This entry follows a search among 14 sheets that contain magnesium for an electron affinity of 1.978 eV, to within 0.100 eV. Each candidate was calculated in turn with PBE in GPAW.

Below, each candidate is listed with its mean nearest-neighbour distance as found in earlier calculations.

| candidate | mean nearest-neighbour distance (Å) |
|---|---|
| MgCd3I8 | 2.99 |
| MgO | 2.00 |
| MgI2 | 2.95 |
| MgZnCd2Cl8 | 2.54 |
| Mg2ZnCl6 | 2.50 |
| MgSnI4Br2 | 2.79 |
| MgCdHg2Br8 | 2.77 |
| MgCdBr4 | 2.73 |
| MgSnO2 | 2.06 |
| MgHgBr4 | 2.74 |
| MgSnI6 | 2.92 |
| Mg3CdI8 | 2.96 |
| Mg2SnBr6 | 2.74 |
| MgBeCl4 | 2.34 |

The choice is guided by earlier results for sheets that contain magnesium. In these, crystals with a larger mean nearest-neighbour distance mostly also have a larger electron affinity. A first calculation for Mg2ZnCl6 yields an electron affinity of 3.221 eV. Above the target, so the search turns to a smaller mean nearest-neighbour distance. For MgSnO2, with a mean nearest-neighbour distance of 2.06 Å, the result is 2.815 eV. Too high, so we looked for a smaller mean nearest-neighbour distance. The choice is MgO, whose mean nearest-neighbour distance is 2.00 Å, and the result is 1.986 eV. This crystal meets the target of 1.978 eV and is the one we wanted. The search took three runs.